The aim was to find the strain along [0001] under uniaxial stress for which the uniaxial stress of In2SbAs (P3m1) equals 1.1 GPa to within 0.2 GPa. To this end, PET-OMat-S calculations were run with UPET. Only the settings -3, -1.5, +1.5 and +3 % can be used for the runs.

The search was started at -1.5 %. The result was -1.2 GPa. A value that is too low has been obtained up to this point. Since more stretching needs more tensile stress, the setting +1.5 % is selected next, and the result is 1.2 GPa. This lies within the tolerance, and the search is ended.